Locating a prescribed maximum zone-centre phonon frequency without LO shift within a set of crystals of space group Fd-3m

The question is which of 8 crystals of space group Fd-3m has a maximum zone-centre phonon frequency without LO shift of 373 cm⁻¹, to within 20 cm⁻¹. Candidates are calculated one after the other with PBEsol in GPAW.

For each candidate, earlier calculations provide the bulk modulus. They are summarised below.

\begin{tabular}{lr}
\hline
candidate & bulk modulus (GPa) \\
\hline
LiCd & 43 \\
LiAl & 50 \\
LiZn & 48 \\
LiGa & 48 \\
Al2Si2O7 & 268 \\
Lu2Zr2O7 & 180 \\
LiIn & 40 \\
Lu2Si2O7 & 245 \\
\hline
\end{tabular}

For crystals of space group Fd-3m, those with a higher bulk modulus have mostly shown a higher maximum zone-centre phonon frequency without LO shift in earlier results. The choice of the next candidate follows this pattern. First, LiCd is examined. Its maximum zone-centre phonon frequency without LO shift is 339 cm⁻¹. The result is below the target. Moving to a higher bulk modulus leads to LiAl, whose bulk modulus is 50 GPa. The calculation gives 370 cm⁻¹. It meets the target of 373 cm⁻¹ within the tolerance. The search ends after two runs.